Target: a maximum atomic spin moment of 6.5 μB, within 0.3 μB, among 10 crystals of three elements. Candidates are calculated one at a time with PBE+U in VASP 6.6.1. Earlier calculations give the following values of volume per atom for the candidates.

| candidate | volume per atom (Å³) |
|---|---|
| GdAlAu (Pnma) | 21.5 |
| Gd3Fe3Pb4 (I-43d) | 24.5 |
| CdCo2O4 (spinel) | 10.7 |
| LaEuAu7 (R-3m) | 22.2 |
| Ca6Mn5O15 (R32) | 12.5 |
| Mn9Co3O16 (P-4m2) | 11.3 |
| Rb2Co3O4 (C2/c) | 16.0 |
| Gd2FeB4 (Ibam) | 15.5 |
| EuFeCo4 (Immm) | 14.6 |
| LuV3O9 (P2_1/m) | 10.9 |

For crystals of three elements, earlier results indicate that volumes per atom and maximum atomic spin moments mostly rise together. Candidates are chosen accordingly.

First candidate: Ca6Mn5O15. Its maximum atomic spin moment is 3.9 μB.

The value is too low. Rb2Co3O4, with a larger volume per atom of 16.0 Å³, comes next and gives 2.6 μB.

The value for Rb2Co3O4 departs from the target, against expectation from volume per atom. Other factors matter. The search continues. Since the value is too low, a larger volume per atom is needed. LaEuAu7 has 22.2 Å³ and gives 6.7 μB.

This crystal is the one sought. Search complete.